Crystals that contain sulfur with a prescribed minimum direct gap

Calculations with PBEsol in VASP 6.6.1, done one candidate at a time, are used to find which of 11 crystals that contain sulfur has a minimum direct gap of 2.488 eV within 0.080 eV.

Known values of mean atomic mass for all candidates are listed below.

```
candidate     structure  mean atomic mass (u)
SrS2             I4/mcm                    51
Mg3HgTe2SeS        P3m1                    80
Be3CdSe2S2         P3m1                    45
AlAgTeS      I2_12_12_1                    74
K4SnS4            P-43m                    45
Mg3Se2S           P-3m1                    44
NbAgSO2            Ima2                    53
ZnCdC4S4N4          I-4                    29
Mg2BeCdS4            Cm                    37
GaCuS2         P6_3/mmc                    49
CsS3F               R3m                    50
```

In earlier results for crystals that contain sulfur, crystals whose mean atomic mass is higher mostly had a smaller minimum direct gap. The search follows this rule within the family.

The first candidate is NbAgSO2, with a minimum direct gap of 1.073 eV. Since the result falls short of the target, ZnCdC4S4N4 follows, its mean atomic mass being lower at 29 u. The result is 3.696 eV. The last two points, taken on a straight line, suggest a mean atomic mass of about 40 u. The best remaining match is Mg2BeCdS4, with 37 u, and its result is 2.463 eV. With 2.463 eV, Mg2BeCdS4 meets the target of 2.488 eV. The search took three runs.